**Screening of crystals of space group R3m for volume per atom**

The task is to identify which of 13 crystals of space group R3m has a volume per atom of 24.22 Å³, within 0.70 Å³. The volume per atom is calculated for one candidate at a time with PET-OMat-S in UPET 0.3.1.

Known values of the mean atomic mass for the candidates are as follows.

```
candidate,mean atomic mass (u)
CoNiPtSi3,66
ZnAlInO4,39
Y2MgP2Br2,61
Al5As4P,47
MgMnTe2,84
Ga4In4BiSb3As4,101
WSi4C5,36
CoCuTeSe,82
In5As4N,89
Ga4CdAs4S,72
Ag4Sb4Se7S,94
Hf2Nb2N3,84
Al3In2N5,38
```

For crystals of space group R3m, earlier results indicate that the volume per atom is mostly larger where the mean atomic mass is higher. This trend is used to select the next candidate.

The initial candidate is Al3In2N5, which gives 12.70 Å³. Since the result falls short of the target, the next candidate should have a higher mean atomic mass. This is Ga4CdAs4S (72 u), which gives 24.25 Å³. This crystal matches the target of 24.22 Å³ within the tolerance. The search ends after two runs.